At what strain along [110] under uniaxial stress does ZnO (zinc blende) reach a transverse strain of -0.9 %, to within 0.1 %? I run PBE calculations in VASP 6.6.1 to answer that. I can run the calculations at -2.4, -1.2, +1.2 and +2.4 % and at no other settings.

At -1.2 %, the first run comes out at 0.4 %. So far the value comes out too high. I choose +1.2 % next because a crystal that is stretched in one direction usually shrinks across it, and it gives -0.4 %. The linear estimate from the last two runs puts the target at about +2.7 %. At +2.4 %, the closest setting I can use, the value is -0.9 %. That result is close enough to -0.9 %, and the search ends after three runs.